We look for the strain along [11-20] under uniaxial stress that brings the band gap of ZnS (R3m) to 3.393 eV within 0.007 eV, using HSE06 in the unnamed code. The structures come from a prior relaxation with r2SCAN. Only 0, +1.2, +2.4 and +3.6 % are available as settings for the runs.

We start at +2.4 % and obtain 3.344 eV. This falls short of the target, and one point cannot tell the direction. A second run at 0 % gives 3.437 eV. A linear estimate puts the target at about +1.1 %. The closest available setting is +1.2 %, which yields 3.391 eV. That is close enough to the target 3.393 eV, and the search ends. It takes three runs in total.